We want to find the strain along [001] under uniaxial stress that brings the transverse strain of ZrPtS4 (C2/m) to 0.240 %, within 0.050 %. The transverse strain is calculated with rVV10, using the unnamed plane-wave code. Runs are possible at -1.6, -0.8, +0.8 and +1.6 % and at no other setting.

Starting at +0.8 %, the calculation gives -0.219 %. With the result too low, the choice of the next setting follows from the fact that a crystal that is stretched in one direction usually shrinks across it. Running -1.6 % gives 0.543 %. A linear estimate from the last two runs puts the target at about -0.65 %. We run the nearest available setting, -0.8 %, and get 0.262 %. That result is close enough to 0.240 %, and the search stops.

The following table gives each run in turn, in the same order as the calculations were done.

```
strain (%)  transverse strain (%)
0.8                        -0.219
-1.6                        0.543
-0.8                        0.262
```